Which of 10 crystals that contain sulfur has a band gap of 2.490 eV, within 0.080 eV? The band gap is calculated for one candidate at a time, with rVV10 in Quantum ESPRESSO 7.5. The structures come from an earlier relaxation with r2SCAN.

The candidates and their known mean atomic mass are listed here.

| candidate | structure | mean atomic mass (u) |
|---|---|---|
| Cd3HgTeSeS2 | Amm2 | 101 |
| Mg2SeS | Fmmm | 40 |
| SiGeSe2S2 | P1 | 54 |
| NaGaS2 | I-42d | 39 |
| Hg4TeSeS2 | Amm2 | 134 |
| CuSbS2 | R3m | 62 |
| Zn4SeS3 | Pm | 55 |
| Pb4Te3S | C2/m | 155 |
| AgGaS2 | I-42d | 60 |
| ZnS | wurtzite | 49 |

The rule for crystals that contain sulfur is simple. A higher mean atomic mass mostly comes with a smaller band gap. So mean atomic mass guides the search.

1. First candidate: Hg4TeSeS2. Result: 0.000 eV.
2. That is too low. So a crystal with a lower mean atomic mass is next: Mg2SeS, with 40 u. It gives 2.018 eV.
3. The result is below the target. We pick a crystal with a lower mean atomic mass. This is NaGaS2, at 39 u. It gives 2.520 eV.

So this is the crystal we wanted. It meets 2.490 eV.